Objective: find the strain along [0001] under uniaxial stress at which the volume per atom of AlAg (WC type) reaches 16.94 Å³, within 0.01 Å³. Method: PBE calculations in Quantum ESPRESSO. The set of permitted settings is 0, +0.8, +1.6 and +2.4 %. Runs outside this set are not possible.

Run 1 at 0 %: 16.89 Å³.

Stretching a crystal usually gives it more volume. With the value too low, this points to +0.8 % as the next setting. Result: 16.94 Å³.

This is within tolerance of the target, and the search ends.